Tuning the lattice parameter a of Co7Pd6Pt (P4/mmm) through the pressure

At which pressure does the lattice parameter a of Co7Pd6Pt (P4/mmm) come to 2.5914 Å, within 0.0030 Å? Calculations with PBEsol in VASP answer this. No values are stored for settings other than 0, 4, 8, 12 and 16 GPa.

At 0 GPa, the starting run gives 2.6339 Å. The value so far is too high. Since pressure usually shortens the lattice parameters, the next run uses 4 GPa, which gives 2.6187 Å.

Following a straight line through the last two points, the target should be reached near 11.2 GPa. At 12 GPa, the closest available setting, the result is 2.5919 Å. This is within the tolerance, so the search ends here.